### Finding a crystal with a target electron affinity among films with (100) faces that contain oxygen

We want to find, among 10 films with (100) faces that contain oxygen, one with an electron affinity of 4.271 eV (within 0.080 eV). Each candidate is calculated in turn using revPBE in SIESTA 5.4.2. For the structures themselves, a relaxation with PBE was done first, and these calculations start from it.

From earlier calculations, the band gap of each candidate is already known:

```
candidate        crystal structure    film  band gap (eV)
ZrHfO4(100)                  I-4m2   6.0 Å           3.60
TaVO5(100)                  Pmn2_1   9.4 Å           1.55
SiGeN2O(100)                  P2_1   9.7 Å           2.85
SiGeO4(100)                   Cmmm   9.2 Å           2.24
AlGaO3(100)                   C2/m  10.4 Å           2.55
ZrO2(100)                   Pca2_1  10.6 Å           3.75
NbAlO4(100)                   C2/m  11.7 Å           3.24
HfO2(100)                 P4_2/nmc   7.2 Å           3.84
ZnSiO3(100)                   C2/m  14.9 Å           1.55
SrZrTiPbO6(100)                I-4  11.4 Å           2.57
```

For films with (100) faces that contain oxygen, earlier results show that those with a larger band gap mostly have a smaller electron affinity. That helps decide which candidate to try next.

The first candidate, SiGeN2O(100), gives 3.740 eV. The value is below the target. A crystal with a smaller band gap is needed, so I took AlGaO3(100) (band gap of 2.55 eV), and it gives 4.224 eV. This crystal matches the target within tolerance, which ends the search.